The pressure is varied until the calculated density of Si7Ge8Sn (P-4m2) comes within 0.02 g/cm³ of 4.28 g/cm³. All runs use PBE in CP2K. Runs are restricted to the settings 0, 2, 4 and 6 GPa.

A first calculation at 2 GPa gives a value of 4.16 g/cm³. At this stage the result was too low. It is known that pressure raises the density. Accordingly, the search moved to 6 GPa, where the calculated value was 4.36 g/cm³. A linear estimate from the last two runs places the target near 4.4 GPa. The closest available setting is 4 GPa, which gives 4.27 g/cm³. This satisfies the tolerance. In total the search comprised three runs.